Selecting one of the crystals that contain copper by its minimum optical phonon frequency

In this section, 13 crystals that contain copper were searched for one with a minimum optical phonon frequency of 97.4 cm⁻¹ to within 3.0 cm⁻¹. The runs were made one after another with PET-OMAD-S in UPET.

The bulk modulus of each candidate was known from earlier calculations and is listed in the following table.

```
candidate   structure  bulk modulus (GPa)
TaAl7CuMo2         Cm              142.60
Cu2AgAuSn2       I4mm               95.92
Al8Cu3Ir         C222              113.90
Nb3Cu2TeS6       Amm2               85.04
TaCuW2          F-43m              230.20
TaAl7CuW2          Cm              148.02
ZnCu2PbS4      Pmn2_1               68.17
TiInCu2       Heusler              124.92
InCuSe2          P3m1               55.72
CuAg11Sn4        Fmm2               92.96
TiZnCu2S4       I-42m               86.17
Hf3Ga2Cu4       P-62m              130.91
Al8CuRuMo2       Pmm2              110.34
```

In choosing among the candidates, use was made of earlier results for crystals that contain copper: those with a higher bulk modulus had mostly shown a higher minimum optical phonon frequency.

For Nb3Cu2TeS6, the first candidate, the minimum optical phonon frequency was 40.5 cm⁻¹. The result fell short of the target, and a candidate with a higher bulk modulus was chosen, TaAl7CuW2 at 148.02 GPa. This gave 99.0 cm⁻¹. It was thus the crystal that had been looked for, with a result matching the target of 97.4 cm⁻¹.